A crystal with the target formation energy among crystals that contain bromine

Which of these 13 crystals that contain bromine has a formation energy of −1.30 eV/atom, within 0.06 eV/atom? I answered this with r2SCAN calculations in VASP, one candidate after another. For reference, here is the mean nearest-neighbour distance of every candidate from earlier calculations.

```
candidate               mean nearest-neighbour distance (Å)
Cs2TaBr6 (Fm-3m)                                     2.8529
NbBrN (Pmn2_1)                                       2.1337
NaBr (P6_3/mmc)                                      2.8731
NaScPBr (R3m)                                        2.7415
Ca4IBr7 (Cm)                                         2.9145
Cs2SnPbBr4Cl2 (I4/mmm)                               3.0938
NaBr (CsCl type)                                     3.1821
KBr (rock salt)                                      3.3042
CaInBr3 (Pnma)                                       2.9211
InBi2BrO4 (P4/mmm)                                   2.3925
Zn2PBr (P-6m2)                                       2.4947
Cd2Bi2S4IBr (Cm)                                     2.6646
Cs3P2Br7Cl2 (Cm)                                     2.7022
```

Earlier results for crystals that contain bromine show that those with a larger mean nearest-neighbour distance mostly have a lower formation energy. I use this to guide the choice. The first run, on KBr, gives −2.08 eV/atom. To bring the value up I go to a smaller mean nearest-neighbour distance: NaBr (P6_3/mmc) at 2.8731 Å gives −1.85 eV/atom. That is too low, so I take a crystal with a smaller mean nearest-neighbour distance: Cd2Bi2S4IBr, with 2.6646 Å. It gives −0.69 eV/atom. The last two results define a straight line that reaches the target at a mean nearest-neighbour distance of about 2.7742 Å. Of the candidates not yet calculated, NaScPBr (2.7415 Å) is closest, and its result is −1.50 eV/atom. Going by a straight line through the last two results, the target lies near a mean nearest-neighbour distance of 2.7225 Å. The closest remaining candidate is Cs3P2Br7Cl2, at 2.7022 Å, which gives −1.28 eV/atom. This is the crystal I was looking for.